Calculations with PBEsol in VASP were used to locate the biaxial strain in the (0001) plane at which the maximum zone-centre phonon frequency without LO shift of ScInN2 (R-3m) came to 538 cm⁻¹, within 2 cm⁻¹. Only the settings 0, +1.2, +2.4 and +3.6 % were available for the calculations.

The starting point was 0 %, with a result of 580 cm⁻¹.
With the first result too high at an end of the available range, all remaining candidates lay on a single side. +1.2 % was tried next and gave 566 cm⁻¹.
Drawing a straight line through the last two points gave an estimate of about +3.6 %. The nearest available setting was +3.6 %, which gave 538 cm⁻¹.
With this value within the tolerance, the search ended.